## Selecting from crystals that contain germanium by density

The question is which of 11 crystals that contain germanium has a density of 6.12 g/cm³. A tolerance of 0.20 g/cm³ is allowed. Each candidate is calculated one at a time with rigid-ion Morse in LAMMPS. We already know the mean atomic mass of every candidate. The table lists these values.

```
candidate          mean atomic mass (u)
SiGeO4 (C2)                       27.45
MgGeO3 (Cmcm)                     28.99
SiGeO4 (P6_3mc)                   27.45
Mg2Si2GeO8 (C2/m)                 23.49
Ti2GeSnO8 (R3m)                   34.59
Zn4Ge3SnO12 (Cm)                  39.51
GeSnO4 (Pmn2_1)                   42.56
Zr3GeO8 (Pmmm)                    39.52
Si6GeSnO16 (C2)                   25.66
GeSn3O8 (P2)                      46.40
TiSi2GeO8 (Imm2)                  25.39
```

The choice rests on earlier results for crystals that contain germanium. There, a higher mean atomic mass mostly comes with a higher density.

We start with Zn4Ge3SnO12. The result is 4.54 g/cm³. The value falls short of the target. We pick a higher mean atomic mass. GeSn3O8 has 46.40 u and yields 6.89 g/cm³. The last two results define a straight line. It reaches the target at a mean atomic mass of roughly 44.14 u. The nearest candidate left is GeSnO4, at 42.56 u, which gives 6.64 g/cm³. The value is too high. We choose Zr3GeO8, whose mean atomic mass is lower, at 39.52 u. It returns 5.46 g/cm³. Final step: no candidate qualifies. The results so far call for a mean atomic mass between 39.52 u and 42.56 u. The search rule points to the same range. None of the candidates not yet tried lies there. Of all four runs, the closest result was 6.64 g/cm³, for GeSnO4.